Which of 10 crystals that contain phosphorus reaches an effective hole mass of 0.344 mₑ, within 0.010 mₑ? We answer this with revPBE in SIESTA 5.4.2, calculating one candidate at a time.

The table below shows the band gap of each candidate, as found in earlier calculations.

```
candidate    structure  band gap (eV)
Al6GaP7            R3m           1.60
AlGa5P6             Cm           1.41
InP        zinc blende           0.45
BP         zinc blende           1.39
Ga2InAsP2         Imm2           0.42
AlP        zinc blende           1.72
AlGa2AsP2         Imm2           1.42
InAgPCl           P3m1           0.91
Al3As2P           P3m1           1.53
Al3As2P           Imm2           1.59
```

Earlier results for crystals that contain phosphorus show that those with a larger band gap mostly have a larger effective hole mass. This guides the choice among the candidates.

InP comes first and gives an effective hole mass of 0.095 mₑ. The result falls short of the target. We pick AlP, with a larger band gap of 1.72 eV, and obtain 0.345 mₑ. With this result inside the tolerance, the search is complete.